This entry searches 11 crystals of space group Fm-3m for a band gap of 3.66 eV within 0.10 eV. Each candidate is calculated in turn with r2SCAN in GPAW 26.7.0. The crystal structures were relaxed beforehand with PBEsol.

Known values of mean atomic mass for all candidates:

```
candidate  mean atomic mass (u)
FeCo8Se8                  68.18
Cs2MnF6                   48.31
Li3Bi                     57.45
Ba2ScTaO6                 59.66
Cs2SnBr6                  95.99
Cs2SnCl6                  66.36
K2SnCl6                   45.51
VW3                      150.62
Rb2SnCl6                  55.82
AlRe3                    146.40
Ag3W                     126.86
```

In earlier results for crystals of space group Fm-3m, those whose mean atomic mass is higher mostly have a smaller band gap. The selection follows this rule, restricted to crystals of space group Fm-3m.

Starting with Cs2SnBr6, the calculated band gap is 1.72 eV.

The result falls short of the target. Next is Cs2MnF6, whose mean atomic mass is lower at 48.31 u, and it gives 3.68 eV.

The value lies within the tolerance, so this crystal is the answer to the search.